Among 11 crystals of space group P3m1, one with an elastic constant C12 of 200 GPa (tolerance 1 GPa) is sought. Candidates are calculated one by one using PET-OMAD-S in UPET. For each candidate, the volume per atom from earlier calculations is as follows.

\begin{tabular}{lr}
\hline
candidate & volume per atom (Å³) \\
\hline
AlIn2P3 & 23.67 \\
ZrHf3Al2C2 & 16.44 \\
Al2Ga3BN6 & 10.20 \\
AlGa3P2N2 & 15.47 \\
Zn2CdTeS2 & 23.91 \\
BaSrHgP2 & 27.95 \\
Zn3HgTe4 & 29.61 \\
Al4AsP3 & 21.05 \\
MgCd2S3 & 23.99 \\
Cd2HgSe3 & 28.36 \\
Mg2CuAsP & 18.09 \\
\hline
\end{tabular}

For crystals of space group P3m1, earlier results link a larger volume per atom to a mostly lower elastic constant C12. The next candidate is chosen on that basis.

First candidate: AlGa3P2N2. Calculated elastic constant C12: 73 GPa. Too low. Moving to a smaller volume per atom, Al2Ga3BN6 (10.20 Å³) is calculated and yields 200 GPa. The search ends here with this crystal. Total: two runs.